The search described below seeks the biaxial strain in the (0001) plane at which Ge7Sn (R3m) has a volume per atom of 23.8 Å³, within 0.1 Å³, with every run done with PBEsol in VASP. Runs are available at -1.5, 0, +1.5 and +3 % and at no other settings, which means the setting in question can only be one of these.

The first run, at 0 %, gives 24.3 Å³. It is known that stretching a crystal usually gives it more volume. With the current value too high, this pointed the search toward -1.5 %, and the run there gave 23.7 Å³. This lies within the tolerance, so the search ends here after two runs.